Which of 13 crystals of four elements has an effective electron mass of 0.40 mₑ, give or take 0.04 mₑ? To answer this, we calculate the effective electron mass of one candidate after another, using PBEsol in the unnamed code.

From earlier calculations we know the band gap of each candidate, and these values are collected in the table that follows.

```
candidate           band gap (eV)
Mg2GeSnAs4 (I-4)            0.594
Sr2TiPbO6 (I4/m)            1.768
ScAlBi2O6 (R3)              1.793
Al4Ga2Sb3P3 (Pm)            0.338
Al2GaB5N8 (Pm)              3.916
GdAl2GaO6 (Cm)              2.674
ZnCdTeSe (R3m)              0.645
Al6GaBP8 (F-43m)            1.023
La3LuZr4O14 (R-3m)          3.434
GaCuW2O8 (P2)               0.605
MgAg2SnS4 (I-42m)           0.421
B3PC6N2 (P1)                1.599
K4TiCO6 (C2)                3.708
```

For crystals of four elements, earlier results suggest that a larger band gap mostly goes with a larger effective electron mass. This trend helps us decide which candidate to try next.

As a first candidate we take Mg2GeSnAs4, which gives 0.06 mₑ.

Too low. A crystal with a larger band gap should bring us closer, so we try B3PC6N2 with 1.599 eV, which gives 0.41 mₑ.

The search among the crystals is complete, since this one meets the target of 0.40 mₑ.